Sought: the biaxial strain in the (001) plane that gives Ga5InN6 (Cm) a band gap of 1.933 eV ± 0.030 eV. Method: HSE06@PBE. Program: GPAW 26.7.0. The crystal structures were relaxed beforehand with PBEsol. Calculations are available only at 0, +1.5, +3 and +4.5 %.

Run 1: +3 %, result 2.150 eV.

This is too high. The direction of the dependence is not yet known, so a second run is made at +4.5 %. It gives 1.925 eV.

This satisfies the tolerance for the target value 1.933 eV, and the search ends after two runs.